Setting the band gap of SrO (rock salt) by pressure

The goal is the pressure at which SrO (rock salt) has a band gap of 3.250 eV, to within 0.005 eV. Each run uses PBE in FLEUR MaX-R8.1. Before these calculations, each structure was relaxed with PBEsol. Runs are possible only at 0, 3, 6, 9 and 12 GPa.

Start at 0 GPa. This gives 3.307 eV. The value from the first run is too high. That run used an extreme setting, so every remaining setting lies on one side. We try 6 GPa next and get 3.272 eV.

By a linear estimate, the target lies at about 9.8 GPa. The closest available setting is 9 GPa, and it gives 3.252 eV. The target is 3.250 eV, and this result lies within the tolerance. We stop here.